We looked for the share of Al replaced by Ga at which the lattice parameter a of Al3In (Pmmm) comes to 3.053 Å, give or take 0.006 Å. All runs were done with PBE in GPAW. The available runs cover 0, 16.7, 66.7, 83.3 and 100 %, and nothing in between or beyond.

The search begins at 100 %, with a result of 3.112 Å. An extreme setting was tried first. The value there is too high. Only one direction is left open. Setting 66.7 % is run next. It yields 3.055 Å. That counts as a match for the target, and the search ends here after two runs.